Adjusting the biaxial strain in the (0001) plane to set the density of Zr2NbO6 (P-3m1)

Using PET-OMAD-S in UPET 0.3.1, we seek the biaxial strain in the (0001) plane for which the density of Zr2NbO6 (P-3m1) comes to 6.43 g/cm³, allowing a tolerance of 0.01 g/cm³. Only the settings 0, +1, +2 and +3 % were available for the calculations, and any answer must be drawn from them.

At 0 %, the initial run gives 6.48 g/cm³. The value so far was too high. Because stretching a crystal usually lowers its density, the next run used +2 %, which gave 6.39 g/cm³. Drawing a straight line through the last two results places the target near +1.1 %. The run at +1 %, the nearest possible setting, gives 6.43 g/cm³. The result falls within the tolerance, which ends the search after three runs.